At which biaxial strain in the (0001) plane does the volume per atom of Sc3AlInN5 (R3m) come to 10.940 Å³, to within 0.030 Å³? We answer this question with PET-OMat-S+D3(BJ) calculations in UPET. Runs may be carried out at 0, +1, +2 and +3 %, and at no other settings.

The calculation at +2 %, our starting point, gives 11.258 Å³. Because stretching a crystal usually gives it more volume, a result that is too high tells us on which side of the current setting to look. The next run uses 0 % and yields 10.923 Å³.

This lies within the tolerance of the target, and the search ends here after two runs. An interpolation between the runs places the exact value 10.940 Å³ at roughly +0.10 %.